We want the pressure at which GeSb2Te4 (I-4m2) has a change in volume per atom of -1.58 %, to within 0.20 %. To find it we run LDA in VASP 6.6.1 at several settings. The setup allows runs at 0.5, 1, 1.5 and 2 GPa and at nothing in between.

A first calculation at 1 GPa yields -1.91 %.

We are below the target and do not yet know which way to move. So the next run is at 0.5 GPa, which gives -0.98 %.

We stop here with no setting that works. The results for 0.5 GPa and 1 GPa lie on either side of -1.58 %, and these two settings are next to each other, so there is nothing in between to try. Neither is within the tolerance. The closest is 1 GPa, giving -1.91 %, and a straight line between the two results crosses the target at about 0.82 GPa.